## Finding the pressure at which AlIn2N3 (P-3m1) reaches a target mean nearest-neighbour distance

The aim is to find the pressure at which the mean nearest-neighbour distance of AlIn2N3 (P-3m1) equals 2.2072 Å to within 0.0010 Å. I use PBE calculations carried out with VASP. For this question I was limited to 0, 2, 4 and 8 GPa.

I begin at 2 GPa, where I find 2.2143 Å. At this point my result was too high. It is known that pressure usually brings the atoms closer together, so the next setting I chose was 8 GPa, and it yielded 2.1930 Å. Drawing a straight line through the two most recent results, I place the target at about 4.0 GPa. The calculation at 4 GPa, the closest setting available, yields 2.2069 Å. This matches the target of 2.2072 Å within the tolerance, so I stopped the search after three runs.